We want to find the pressure at which Sc2PCl (Fmmm) has a density of 3.655 g/cm³, to within 0.020 g/cm³, using PBEsol in GPAW. The calculations can only be carried out at 0, 3, 6 and 9 GPa, so the answer has to come from among these settings.

The first run, at 0 GPa, gives 3.362 g/cm³. Our current value is too low. Physics points the way here: pressure raises the density. Following that, we moved to 3 GPa and obtained 3.518 g/cm³. From a straight line through the previous two points, the target should lie at roughly 5.6 GPa. Running at the nearest setting, 6 GPa, gives 3.660 g/cm³. This meets the tolerance, and the search is finished.